Target: a volume per atom of 16.115 Å³, within 0.100 Å³, for MnAu2 (I4/mmm). Setting varied: pressure. Method: PBE in VASP 6.6.1. Only the settings 0, 5, 10 and 15 GPa can be computed.

Starting at 0 GPa, the value is 16.877 Å³. The value so far is too high. Since pressure lowers the volume per atom, the next run uses 10 GPa, which gives 15.805 Å³. Drawing a straight line through the last two points puts the target near 7.1 GPa. At 5 GPa, the nearest available setting, the value is 16.283 Å³. No available setting reaches 16.115 Å³ within tolerance. The target lies between the results for 5 GPa and 10 GPa, and 5 GPa is the closer, at 16.283 Å³. A linear estimate places the target at about 6.8 GPa.

The table gives every run from this text, in order of execution.

```
pressure (GPa)	volume per atom (Å³)
0	16.877
10	15.805
5	16.283
```